The task is to find, among 13 films with (0001) faces, a crystal with an ionisation energy of 6.40 eV within 0.20 eV. We calculate one candidate after another with HSE06@PBE, using GPAW 26.7.0. We first relax all structures with r2SCAN and then carry out the calculations on them. Each candidate's band gap is known from earlier calculations. The values are as follows.

| candidate | crystal structure | film | band gap (eV) |
|---|---|---|---|
| SnO2(0001) | P3_221 | 14.6 Å | 3.256 |
| Si2Ge2F(0001) | – | 13 Å, H-capped, F at the surface | 1.148 |
| Si2Ge2Cl(0001) | – | 13 Å, H-capped, Cl at the surface | 1.118 |
| Si3N4(0001) | P6_3/m | 7.3 Å | 3.358 |
| Lu2S3(0001) | R-3c | 9.0 Å | 3.587 |
| GeO2(0001) | P3_221 | 9.5 Å | 5.486 |
| Na3Sb(0001) | P6_3/mmc | 19.1 Å | 1.052 |
| C(0001) | P6_3/mmc | 12.5 Å, H-capped | 3.018 |
| SiGe(0001) | P-6m2 | 19.3 Å, H-capped | 1.100 |
| MgSiO3(0001) | R-3 | 18.3 Å | 5.408 |
| In2O3(0001) | R-3c | 9.7 Å | 2.798 |
| LuOF(0001) | R-3m | 18.6 Å | 6.192 |
| LaOF(0001) | R-3m | 6.7 Å | 5.799 |

Among films with (0001) faces, a larger band gap mostly goes with a higher ionisation energy, according to earlier results. This guides which candidate I pick next.

We begin the search with LaOF(0001). Its ionisation energy comes out as 6.70 eV. Since the last value is too high, the next candidate is GeO2(0001), with a smaller band gap of 5.486 eV. We obtain 9.55 eV. With GeO2(0001), the result moves the wrong way, contrary to the rule of thumb. This shows that more than the band gap matters, so we keep searching. To bring the result down, we look for a crystal with a smaller band gap. In2O3(0001), at 2.798 eV, gives 7.47 eV. From a linear estimate based on the last two results, we expect the target near a band gap of 1.415 eV. The nearest remaining candidate is Si2Ge2F(0001), at 1.148 eV, which yields 7.49 eV. Against the rule of thumb, Si2Ge2F(0001) takes us further from the target. The band gap alone does not decide the outcome, and we go on. With the result above the target, we turn to a smaller band gap. The candidate Na3Sb(0001) has a band gap of 1.052 eV and gives 3.13 eV. Because the result is too low, we move to a larger band gap and choose Si2Ge2Cl(0001) (1.118 eV). Its result is 6.23 eV. That is close enough to 6.40 eV, and the search ends with this crystal.